Among 10 crystals that contain tellurium, we look for one with an effective hole mass of 0.17 mₑ within 0.01 mₑ, calculating the effective hole mass with r2SCAN+D4 in VASP 6.6.1 for one candidate at a time. For the structures, we rely on a prior relaxation with PBE+D3(BJ). Earlier calculations give the band gap of each candidate, as the following table lists.

```
candidate      structure  band gap (eV)
Bi5SbTe5Se4           Cm          0.317
Sb4TeSe3S2            Cm          0.351
Al8Te3Se3S2         P3m1          1.006
In6TeSe4S             Cm          0.779
Sb4Te3S3              Cm          0.373
Sb4Te4SeS             Pm          0.413
Al4TeSe2S            R3m          0.925
Ga3InTeSe3          P3m1          0.761
Bi2Sb2Te3Se3          Cm          0.391
Bi2Sb6Te6SeS5         Pm          0.659
```

Earlier results establish a rule that holds for crystals that contain tellurium: the band gap and the effective hole mass mostly rise together. This rule steers the search.

We begin with Al4TeSe2S, which gives 0.32 mₑ. We continue with Sb4Te4SeS, whose band gap is smaller at 0.413 eV, because the last result is too high. This yields 0.11 mₑ. To bring the result up, we take a crystal with a larger band gap, namely Bi2Sb6Te6SeS5 at 0.659 eV. Its result is 0.29 mₑ. None of the untried candidates has a band gap between 0.413 eV and 0.659 eV, the range in which the results so far and the search rule place the wanted crystal. The search therefore ends after three runs without finding it. The closest value belongs to Sb4Te4SeS, at 0.11 mₑ.